The volume per atom of GeSnPbC (P-4m2) was calculated with VASP at the PBE level for several values of the biaxial strain in the (001) plane, until a value of 23.727 Å³ was reached within 0.020 Å³. No runs are possible at settings other than -2.4, -1.6, -0.8 and 0 %.

A first run at -0.8 % gave 24.075 Å³. The value obtained so far was too high. Since stretching a crystal usually gives it more volume, the search moved to -1.6 %, which gave 23.910 Å³. Linear estimation from the last two runs gives approximately -2.49 %. The calculation was therefore performed at -2.4 %, the nearest setting available, and gave 23.725 Å³. This is within the tolerance, and the search was therefore ended.